This search asks at which strain along [001] under uniaxial stress the minimum direct gap of ZrO2 (P4_2/nmc) reaches 3.716 eV, within 0.040 eV. PBEsol calculations in SIESTA answer it. The data set contains runs at -3, -1.5, 0, +1.5 and +3 % only.

The search begins at 0 %, which gives 4.005 eV. That is too high, and one run does not show which way to go, so a second run follows at -3 %. It gives 3.625 eV. Runs at -3 % and 0 % lie on either side of the target. The next run, at -1.5 % between them, returns 3.838 eV. The search ends without a match. The target of 3.716 eV lies between the results for the neighbouring settings -3 % and -1.5 %, yet both miss the tolerance. Of the two, -3 % comes closest with 3.625 eV. Linear interpolation puts the target at roughly -2.4 %.